## A worked example: the mean nearest-neighbour distance of HfO2 (rutile) as a function of the pressure

Here we want to know what pressure brings the mean nearest-neighbour distance of HfO2 (rutile) to 2.085 Å, within a tolerance of 0.002 Å. Each step is a calculation with PBE using VASP. Before you choose, check which settings are available. The calculations exist only for 0, 3, 6 and 12 GPa.

Starting at 0 GPa, the result is 2.095 Å. So far the value is too high. Since pressure usually brings the atoms closer together, the next setting should lie on the side this points to, so we try 6 GPa. It gives 2.073 Å. Using a straight line through the two latest results, the estimate is about 2.7 GPa. The closest setting we can use is 3 GPa, and it yields 2.085 Å. That is within the tolerance of the target, so the search is finished.